## Search among crystals of four elements for a given effective hole mass

Which of 15 crystals of four elements has an effective hole mass of 0.243 mₑ, within 0.040 mₑ? The effective hole mass is calculated with PBE+D3(BJ) in SIESTA 5.4.2, one candidate at a time. The structures used here were relaxed with PBE in advance. The table lists the minimum direct gap of every candidate, taken from earlier calculations.

| candidate | minimum direct gap (eV) |
|---|---|
| Zn2GeSnN4 (Pc) | 0.96 |
| Cs2Au2Br5Cl (Fmm2) | 0.76 |
| Mg3Cd3SeS5 (P3m1) | 1.79 |
| Cd7Te2Se2S3 (Imm2) | 0.44 |
| Al3Ga3AsP5 (P1) | 1.67 |
| MgZn2Cd3S6 (P3m1) | 1.53 |
| Mg3Zn2CdO6 (P3m1) | 0.63 |
| MgAlInO4 (R3m) | 2.64 |
| Zn2Cd5HgSe8 (P3m1) | 0.31 |
| Al2Ga3As4P (R3m) | 0.83 |
| Al4InAs2P3 (R3m) | 1.84 |
| AlGa2B2P5 (R3m) | 0.77 |
| AlGa2As2P (P3m1) | 0.88 |
| Mg2ZnCdO4 (R3m) | 1.41 |
| La3AgSiS7 (P6_3) | 2.06 |

Among crystals of four elements, a larger minimum direct gap has mostly gone with a larger effective hole mass in earlier results, and the choice follows this. The first candidate is MgAlInO4. Its effective hole mass comes out at 2.696 mₑ. That is too high, so a crystal with a smaller minimum direct gap is next: Zn2Cd5HgSe8, at 0.31 eV. It gives 0.166 mₑ. On a straight line through the last two points, the target lies near a minimum direct gap of 0.38 eV. Cd7Te2Se2S3 (0.44 eV) is nearest and yields 0.180 mₑ. The result falls short, so the search moves to a larger minimum direct gap: Cs2Au2Br5Cl (0.76 eV) yields 0.268 mₑ. With this result the search is complete: this crystal meets 0.243 mₑ.